Ge2As2Te5 (P-3m1): finding the pressure that gives a chosen volume per atom

The task is to find the pressure that gives Ge2As2Te5 (P-3m1) a volume per atom of 26.1 Å³, to within 0.1 Å³. The volume per atom is calculated with LDA in CP2K 2026.2. The settings open to calculation are 0, 0.5, 1 and 2 GPa.

We begin at 0 GPa. The result is 26.4 Å³.

At this stage the value is too high. Because pressure lowers the volume per atom, the search moves to 0.5 GPa. The result is 26.1 Å³. The result falls within the tolerance around the target. The search is complete after two runs.